Which of 14 crystals that contain thallium has a minimum direct gap of 2.22 eV, within 0.20 eV? You calculate the minimum direct gap for one candidate at a time with HSE06@PBE in GPAW. Before these calculations, another method, PBEsol, relaxed the structures. For each candidate you already know the mean atomic mass, as listed here.

```
candidate   structure  mean atomic mass (u)
AlTlF4         I4/mcm                  51.2
Tl3Br2Cl        P-6m2                 134.7
LiInTl2Cl6     P4/mmm                  74.3
AlTlAsP           R3m                  84.3
CsHfTlF6         P3m1                  70.0
Tl3IBr2         P-6m2                 150.0
AlTlF4           C2/c                  51.2
AlGaTlP3         Imm2                  65.7
Cs3TlCl6        Fm-3m                  81.6
TlBr        rock salt                 142.1
KAl2TlF8         Cmmm                  37.5
NaZn2TlF6        Pmm2                  47.2
CaGaTlN2           Cm                  68.4
ZnTl3Cl5       I4/mcm                  95.1
```

Past results for crystals that contain thallium guide the search. In these crystals a higher mean atomic mass mostly means a smaller minimum direct gap.

The search begins with KAl2TlF8. The calculation yields a minimum direct gap of 7.23 eV. The result lies above the target. You move to a higher mean atomic mass and pick TlBr (142.1 u), which yields 2.50 eV. Joining the last two results by a straight line, you expect the target at a mean atomic mass of about 148.3 u. You pick Tl3IBr2, at 150.0 u, and get 2.18 eV. The value is close enough to 2.22 eV, so this crystal is the answer.